We seek the biaxial strain in the (110) plane at which the minimum direct gap of In2Ge2O7 (Fd-3m) equals 3.69 eV to within 0.01 eV. The calculations use PBEsol0 as implemented in the unnamed plane-wave code. Prior to these calculations, the structures were relaxed with r2SCAN. Runs are limited to -1, -0.5, 0, +0.5 and +1 %, and no intermediate settings are available.

A first calculation is made at -0.5 % and gives 3.80 eV.

The value exceeds the target. Since one run alone does not indicate the direction, we try +0.5 % next and obtain 3.70 eV. The target value is thus reached within the tolerance, and the search ends at this point.